### Finding the biaxial strain in the (001) plane that gives GaCuI4 (I-4) the wanted effective hole mass

I ran PBEsol in GPAW 26.7.0 to find the biaxial strain in the (001) plane at which GaCuI4 (I-4) reaches an effective hole mass of 0.844 mₑ. The tolerance was 0.004 mₑ. I can only run it at 0, +0.75, +1.5 and +2.25 %.

The first run, at 0 %, gives 0.757 mₑ. My first run sat at the very end of the available settings. Its value came out too low. So the search can only move in one direction. I ran +1.5 % next. The result is 0.811 mₑ. From the last two runs, a linear estimate gives about +2.42 %. The closest available choice is +2.25 %. The result there is 0.842 mₑ. That is close enough to the target of 0.844 mₑ, and I stopped there.

For reference, this is the full list of runs in order.

| strain (%) | hole mass (mₑ) |
|---|---|
| 0 | 0.757 |
| 1.5 | 0.811 |
| 2.25 | 0.842 |